Here the task is to tune the biaxial strain in the (001) plane until the in-plane stress of TiFe2Sn (Heusler) is 0.541 GPa, within 0.100 GPa. The runs are done with CHGNet 0.3.0 in the chgnet package. The settings you can choose from are -1, -0.5, +0.5 and +1 %, and nothing in between can be run.

The calculation at -0.5 % comes out at -0.609 GPa. We move to +0.5 %, since the value so far is too low and more stretching needs more tensile stress. This run gives 0.273 GPa.

Fitting a straight line through the last two runs gives about +0.80 % for the target. The next run is therefore at +1 %, the nearest available setting, and gives 0.780 GPa. The search ends without a match. The target of 0.541 GPa lies between the results for +0.5 % and +1 %, which are neighbours among the available settings, and both miss the tolerance. Of the two, +1 % comes closest with 0.780 GPa. Drawing a straight line between them puts the target at about +0.76 %.

For reference, the following table collects every run from this section in the order they were done.

| strain (%) | in-plane stress (GPa) |
|---|---|
| -0.5 | -0.609 |
| 0.5 | 0.273 |
| 1 | 0.780 |